Goal: a longitudinal speed of sound of 5.0 km/s, within 0.2 km/s. Candidates: 12 crystals that contain gallium. Method: PBEsol in the unnamed plane-wave code, one candidate per run.

Earlier calculations give the mean nearest-neighbour distance of each candidate. The table lists them.

```
candidate   structure  mean nearest-neighbour distance (Å)
ScGa5N6            R3                               1.9566
Ga3P2N         Cmc2_1                               2.0961
ScGa2InO6        Imm2                               1.9769
La3GaO          Pm-3m                               2.6750
AlGa2Cu3S6       C2/m                               2.1925
Ga3CuP2S2       P-4m2                               2.3106
NbGaCl6           R-3                               2.4227
Ga4InN5          R-3m                               2.1389
RbGaTe2      P6_3/mmc                               3.0386
Ga2Cu2Te3S         C2                               2.3883
Ga2GeO5          C2/c                               1.8288
Ga7As6P            R3                               2.4171
```

We choose by mean nearest-neighbour distance. For crystals that contain gallium, a larger mean nearest-neighbour distance has mostly gone with a lower longitudinal speed of sound.

The calculation for ScGa5N6 comes first. It gives a longitudinal speed of sound of 7.2 km/s. The result is above the target. We pick a crystal with a larger mean nearest-neighbour distance. This is Ga7As6P, at 2.4171 Å. It gives 5.0 km/s. The result meets 5.0 km/s. This is the crystal we sought, found after two runs.